Finding the thickness of a film with (001) faces that gives Na3SbSe4 (I-43m) the band gap we want

For Na3SbSe4 (I-43m), we look for the thickness of a film with (001) faces that brings the band gap to 1.086 eV, within 0.030 eV. Each run uses PBEsol in the unnamed code. The runs are limited to 7.4, 11.1, 14.8 and 18.5 Å, and nothing in between.

Our first try is at 11.1 Å, and it comes out at 1.225 eV. We're above the target, but with a single run we can't tell which direction helps. So we run at 18.5 Å and get 1.032 eV. With the target trapped between 11.1 Å and 18.5 Å, we run 14.8 Å next, which gives 1.105 eV. We are within the tolerance now, so we can stop. In total it takes three runs.